Goal: the biaxial strain in the (10-10) plane where SiC (wurtzite)'s shear modulus comes to 181.0 GPa, within 0.8 GPa. Calculations are done with PBEsol in Quantum ESPRESSO. The available settings are 0, +1.5, +3 and +4.5 %, and no others.

The calculation at 0 % comes first. It gives 184.7 GPa. The first run sat at an end of the range. Its value was too high. So only the settings on one side are left. We try +1.5 % next and get 180.5 GPa. That is close enough. The search took two runs.